Calculations with PBEsol, run in Quantum ESPRESSO 7.5, are used here to find the biaxial strain in the (0001) plane that brings the strain normal to the plane of GeSnTeSe (R3m) to 3.12 % within 0.30 %. The calculations can only be run at a fixed set of settings: -3, -1.5, +1.5 and +3 %.

To begin with, a calculation at +1.5 % yields -1.56 %. The result so far is too low, and physics points the way: a crystal that is stretched in a plane usually gets thinner across it. Moving accordingly to -3 % gives 3.32 %. Close enough: the search is complete. Interpolated between the calculated points, the setting for exactly 3.12 % comes to about -2.82 %.